Search among point defects in crystals that contain silicon by substitution energy

This section searches 13 point defects in crystals that contain silicon for one with a substitution energy of -0.54 eV, within 0.10 eV, calculating one candidate at a time with PET-MAD-S 1.6 in UPET.

The table below lists the change in volume per atom of each candidate, taken from earlier calculations.

| candidate | crystal structure | defect | change in volume (%) |
|---|---|---|---|
| ZnSiAs2 | R3m | Ga-doped, cell of 28 atoms | 0.42 |
| Si3Ge11 | Cm | Sb-doped, cell of 28 atoms | 2.21 |
| V3Si | Pm-3n | Mo-doped, cell of 32 atoms | 0.59 |
| CaSi | Cmcm | Ga-doped, cell of 32 atoms | 0.67 |
| Si2Ge | P-3m1 | As-doped, cell of 24 atoms | 0.03 |
| MgCdSi2As4 | I-4 | Te-doped, cell of 40 atoms | 1.49 |
| NiSi | P2_13 | As-doped, cell of 32 atoms | 1.77 |
| SiGe2Sn | R3m | Ga-doped, cell of 28 atoms | 0.20 |
| Y5Si3 | P6_3/mcm | Ge-doped, cell of 32 atoms | 0.15 |
| HfSiC2 | Cmc2_1 | Bi-doped, +1.5% biaxial strain in the (10-10) plane, cell of 32 atoms | 2.07 |
| Zr2HfTiSi4 | Pm | Sc-doped, cell of 32 atoms | 0.03 |
| TaSiGe | P3_212 | Sn-doped, cell of 27 atoms | 3.10 |
| WSiGe | I4mm | Mo-doped, cell of 27 atoms | -0.06 |

In earlier results for point defects in crystals that contain silicon, those with a larger change in volume per atom were mostly the ones with a higher substitution energy. This is used to pick the next candidate.

A first calculation, for Mo-doped V3Si, yields a substitution energy of -0.03 eV. The next candidate, Ga-doped SiGe2Sn, has a smaller change in volume per atom (0.20 %), as the last result was too high. It gives -0.51 eV. That is close enough to -0.54 eV, so the search stops after two runs.